Looking through crystals that contain aluminium for a given band gap

Goal: a band gap of 1.392 eV, within 0.200 eV, among 12 crystals that contain aluminium. The band gap comes from PBE0@PBE calculations in GPAW 26.7.0, one candidate at a time. All structures had first been relaxed using PBE+D3(BJ). Here is the mean atomic mass of each candidate, known beforehand.

```
candidate    structure  mean atomic mass (u)
LuAlO3            P3m1                 49.99
Al2Ga5InSe8       P3m1                 71.82
Al2Ga5InTe8       P3m1                 96.14
AlB3P2N2          Imm2                 18.67
YAlO3             P3m1                 32.78
AlB3PN3             Cm                 16.55
Al4SeS3           P3m1                 35.38
Al2Ga5InS8        P3m1                 48.37
AlOF              Pmmn                 20.66
Al3Ga5S8          P3m1                 42.88
Al3Ga5Te8         P3m1                 90.65
Al4TeSe2S         P31m                 53.19
```

Among crystals that contain aluminium, the mean atomic mass and the band gap have mostly moved in opposite directions in earlier results: where the mean atomic mass is higher, the band gap is usually smaller. The search uses this as a guide. First candidate: Al4TeSe2S, with a band gap of 2.365 eV. Since the value is too high, a higher mean atomic mass is needed. Al3Ga5Te8 has 90.65 u and gives 1.456 eV. With this, the crystal that meets the target of 1.392 eV is found, and the search ends.